**Which biaxial strain in the (110) plane puts the density of YInF6 (P4/mmm) where I want it**

Goal: a density of 3.46 g/cm³ for YInF6 (P4/mmm), within 0.01 g/cm³, by tuning the biaxial strain in the (110) plane. Calculations: PBEsol in SIESTA. Runs are possible at -1.5, -0.75, 0, +0.75 and +1.5 % and at no other setting.

The first run, at 0 %, gives 3.43 g/cm³. So far the result is too low. I know that stretching a crystal usually lowers its density, so the next setting to try was -0.75 %. It gave 3.46 g/cm³. Close enough to 3.46 g/cm³. Search done.